**Picking one of the crystals of four elements by its mean nearest-neighbour distance**

Task: which of 14 crystals of four elements has a mean nearest-neighbour distance of 2.376 Å, within 0.030 Å? We calculate the mean nearest-neighbour distance with SevenNet-0 in SevenNet, one candidate at a time. The table below lists the known mean atomic mass of each candidate.

| candidate | mean atomic mass (u) |
|---|---|
| NaCaAsO4 (Pnma) | 28.9 |
| ScGa2InN4 (P-42m) | 44.4 |
| Na8GeSnO6 (P1) | 29.5 |
| KLaTiO4 (P4/nmm) | 41.4 |
| Ca2PdCl2O2 (I4/mmm) | 41.4 |
| Sr2NbInO6 (Fm-3m) | 47.9 |
| Li4Zn4AsP3 (P-43m) | 38.1 |
| InNi2AgBi (P3m1) | 109.8 |
| K2NiAgF6 (Fm-3m) | 35.9 |
| ScGaAu2S4 (P-3m1) | 79.6 |
| GaInAsN (Pmm2) | 68.4 |
| K2Au2I3Br3 (Fmm2) | 109.3 |
| Zn2AlCuTe4 (Ama2) | 91.5 |
| NaLiNb2O6 (R3) | 31.2 |

Which candidate comes next? For crystals of four elements, earlier results help. A higher mean atomic mass there mostly means a larger mean nearest-neighbour distance.

We start with KLaTiO4. Its mean nearest-neighbour distance comes out as 2.127 Å. The result is too low. Next comes a crystal with a higher mean atomic mass. We take GaInAsN (68.4 u) and get 2.211 Å. The value is below the target. So the next crystal should have a higher mean atomic mass. Zn2AlCuTe4 has 91.5 u, and it gives 2.603 Å. The linear estimate for the mean atomic mass is about 78.1 u. No crystal left matches it exactly. ScGaAu2S4 comes closest with 79.6 u and gives 2.379 Å. This matches the target of 2.376 Å. The search ends here.